Using CHGNet 0.3.0+D3(BJ) in the chgnet package, we search for the biaxial strain in the (11-20) plane at which Mg2Zn3CdSe6 (P3m1) has a strain normal to the plane of 0.6 %, to within 0.1 %. Calculations are available only at -1, -0.5, +0.5 and +1 %.

A first run at +0.5 % returns -0.7 %. The value so far is too low. Since a crystal that is stretched in a plane usually gets thinner across it, the next run used -1 %, which gave 1.4 %. The linear estimate from the last two runs places the target near -0.43 %. We run at -0.5 %, the closest available setting, and obtain 0.7 %. The target of 0.6 % is thus met within the tolerance, and the search stops here.